One candidate at a time, the maximum zone-centre phonon frequency without LO shift of 10 crystals that contain carbon is calculated with PBEsol in VASP until one comes to 726.26 cm⁻¹ within 9.00 cm⁻¹.

Earlier calculations supply the mean nearest-neighbour distance for the candidates, tabulated here.

| candidate | mean nearest-neighbour distance (Å) |
|---|---|
| AlWPC (P3m1) | 2.1027 |
| Nb2CN (P-3m1) | 2.1989 |
| Ti2WMoC4 (C2/m) | 2.1472 |
| Si3C (Fmm2) | 1.9206 |
| Si4PbC5 (I-4) | 1.9223 |
| BaAl2C2 (P-3m1) | 2.2666 |
| TiSi2C3 (P6_3mc) | 1.9114 |
| TiNb2C3 (P-3m1) | 2.1940 |
| HfSi4C5 (I-4) | 1.9153 |
| CaAs2C (R-3m) | 2.0771 |

For crystals that contain carbon, earlier data link a larger mean nearest-neighbour distance to a lower maximum zone-centre phonon frequency without LO shift in most cases, and this steers the selection. First comes HfSi4C5. Its maximum zone-centre phonon frequency without LO shift is 802.73 cm⁻¹. That is too high. The next candidate has a larger mean nearest-neighbour distance: Si4PbC5 (1.9223 Å), which gives 807.92 cm⁻¹. Si4PbC5 runs against the expected trend and moves away from the target. Other factors besides the mean nearest-neighbour distance play a part. The search continues. As the value is above the target, CaAs2C is chosen next for its larger mean nearest-neighbour distance of 2.0771 Å. It yields 1104.71 cm⁻¹. The result for CaAs2C moved away from the target, against the rule of thumb, so the mean nearest-neighbour distance is not all that counts. The search continues. As the value is above the target, Nb2CN is chosen next for its larger mean nearest-neighbour distance of 2.1989 Å. It yields 728.15 cm⁻¹. Close enough to 726.26 cm⁻¹, so this crystal is the one looked for.